Looking through crystals of space group R3m for the right elastic constant C33

Target: an elastic constant C33 of 282.3 GPa, within 10.0 GPa, among 12 crystals of space group R3m. Each candidate is calculated separately with SevenNet-l3i5 in SevenNet. Here is the mean nearest-neighbour distance for each candidate, taken from earlier calculations.

| candidate | mean nearest-neighbour distance (Å) |
|---|---|
| Cu2AgPt | 2.62 |
| GaInSb2 | 2.75 |
| YTaCu8Ag2 | 2.57 |
| CoCu2Ag | 2.56 |
| Y2ScAl2N5 | 2.03 |
| AlAgTeS | 2.68 |
| ZrTaSiC | 2.36 |
| Zn7Se5S2 | 2.43 |
| Ti3Co8Mo | 2.47 |
| TiCrCN | 2.04 |
| Co3Ag3Sn2 | 2.65 |
| Hg7SeS6 | 2.61 |

Earlier results for crystals of space group R3m show that those with a larger mean nearest-neighbour distance mostly have a lower elastic constant C33. That guides which candidate to try. The first run is for Co3Ag3Sn2: 180.4 GPa. The result is below the target, so the next candidate should have a smaller mean nearest-neighbour distance. Zn7Se5S2 has 2.43 Å and comes out at 107.9 GPa. Against the rule of thumb, Zn7Se5S2 moved away from the target. Mean nearest-neighbour distance is a guide, not the whole story. Since the value is too low, TiCrCN is chosen for its smaller mean nearest-neighbour distance of 2.04 Å. Its result is 376.7 GPa. That's too high, so next is a crystal with a larger mean nearest-neighbour distance: ZrTaSiC, at 2.36 Å. It gives 275.0 GPa. So ZrTaSiC it is, with 275.0 GPa, close enough to 282.3 GPa. That took four runs.